Goal: find the biaxial strain in the (0001) plane at which LaFe3Sn2 (P6/mmm) has a density of 7.826 g/cm³, give or take 0.010 g/cm³. Method: PBE in VASP. Calculations were possible at -0.8, 0, +0.8 and +1.6 %, and at no other settings.

The first calculation, at 0 %, gives 7.723 g/cm³.

The value so far is too low. Since stretching a crystal usually lowers its density, the next run goes to −0.8 %, which gives 7.820 g/cm³.

That meets the target of 7.826 g/cm³ within the tolerance. The search is finished.